We want the thickness of a film with (110) faces at which AlAs (zinc blende) has a band gap of 0.75 eV, within 0.02 eV. To find it, runs are made with PBE+D3 in GPAW. The calculations use structures that had previously been relaxed with PBEsol. Only the settings 6, 10, 14.1 and 18.1 Å are available for calculation.

The first run, at 6 Å, gives 0.26 eV.

With the first run already at an end of the range and its value too low, there was just one direction left to go. Moving that way to 10 Å gave 0.75 eV. This is within the tolerance of the target, and the search is complete.